**The volume per atom of crystals of space group P-3m1 and the search for a target value**

Here, 13 crystals of space group P-3m1 are candidates. One of them should have a volume per atom of 40.10 Å³, within 0.50 Å³. The candidates are calculated one by one with rVV10, using VASP.

The candidates are listed below, with their known mean atomic mass.

| candidate | mean atomic mass (u) |
|---|---|
| TiNbSe2S2 | 60.47 |
| W2Te3Se | 138.24 |
| AlBAs2 | 46.91 |
| HfVS4 | 59.61 |
| GeSb4Te7 | 121.07 |
| Ge2Sb2Se5 | 87.07 |
| Zn2Al2Se5 | 64.40 |
| Mg2Al2Se5 | 55.27 |
| HfSn3S8 | 65.92 |
| Pt2TeS3 | 102.32 |
| Ca2Al2Se5 | 58.78 |
| Ba2Bi2Te5 | 147.85 |
| ReTeSe | 130.93 |

It has been found for crystals of space group P-3m1 that, where the mean atomic mass is higher, the volume per atom is mostly larger as well. This guides the search.

For TiNbSe2S2, taken first, a volume per atom of 20.96 Å³ is found.

Too low a value is found. Next comes W2Te3Se, whose mean atomic mass is higher, at 138.24 u. The result is 25.41 Å³.

The result is too low. A higher mean atomic mass is therefore sought. Ba2Bi2Te5 is chosen (147.85 u), and it gives 40.41 Å³.

This is the crystal that was looked for, and the search ends.